## A target formation energy among crystals of space group I-4m2 that contain phosphorus

The question is which of 9 crystals of space group I-4m2 that contain phosphorus has a formation energy of −0.2624 eV/atom. A tolerance of 0.0200 eV/atom is allowed. Each candidate is calculated one at a time with PET-OMAD-S in UPET 0.3.1.

The following table shows the mean atomic mass for each candidate. These values are known in advance.

\begin{tabular}{lr}
\hline
candidate & mean atomic mass (u) \\
\hline
Al2GaP2N & 33.3 \\
Al3PN2 & 23.3 \\
AlIn2As2P & 72.9 \\
GaInSbP & 84.3 \\
AlGa2As2P & 57.9 \\
AlIn2Bi2P & 117.6 \\
GaB2P3 & 30.7 \\
AlIn2Sb2P & 88.5 \\
AlIn2P3 & 58.3 \\
\hline
\end{tabular}

For crystals of space group I-4m2 that contain phosphorus, mean atomic masses and formation energies mostly rise together in earlier results. So a higher mean atomic mass points to a higher formation energy. The choice follows this rule. First candidate: Al3PN2, with a formation energy of −0.9587 eV/atom. The value is too low. We choose GaInSbP, whose mean atomic mass is higher, at 84.3 u. It returns −0.1280 eV/atom. The last two results define a straight line. It reaches the target at a mean atomic mass of roughly 74.4 u. The nearest candidate left is AlIn2As2P, at 72.9 u, which gives −0.2702 eV/atom. This crystal is the one we were looking for. The search ends.